The goal: among 15 crystals that contain zinc, find a band gap of 1.00 eV. Within 0.10 eV is fine. The band gap comes from WC, run in Quantum ESPRESSO, candidate by candidate. We didn't relax the structures in this step. They'd been relaxed with PBEsol before. The table lists the mean atomic mass for each candidate. We have those numbers already.

```
candidate       structure  mean atomic mass (u)
Zn2SeS                 Cm                  60.4
LaZnSn               Ima2                 107.7
Sc3Zn2AlO8           R-3m                  30.0
Zr4Zn3SnO12          Im-3                  43.6
Sc2ZnSi            P4/mmm                  45.8
Na2Zn2SeC            P4mm                  44.6
Ba2ZnH6            I4/mmm                  38.5
Zn5Se2S3               Cm                  58.1
Mg3ZnSe4             Cmmm                  56.8
Na4Zn4SiSe2C         I4mm                  46.0
ZnCdCu2O4          P4/mmm                  46.1
Mg2ZnCdO4              Pm                  36.3
Mg3Zn3Hg4Te6S4         Pm                  98.3
Zn4TeS3             P-4m2                  60.7
Zn3Hg2Te3S2            Cm                 104.4
```

We look at earlier results for crystals that contain zinc. Those with a higher mean atomic mass mostly show a smaller band gap. So we choose with that in mind.

Start with Sc3Zn2AlO8. It comes out at 3.21 eV.

Above target. Next is Mg3Zn3Hg4Te6S4, whose mean atomic mass is higher, at 98.3 u. We get 0.00 eV.

The value is too low, so we move to a lower mean atomic mass. We take Zn2SeS (60.4 u) and get 1.56 eV.

That's above the target. We go for a higher mean atomic mass: Zn4TeS3, with 60.7 u. Result: 1.05 eV.

That matches 1.00 eV. This is the one. It took four runs.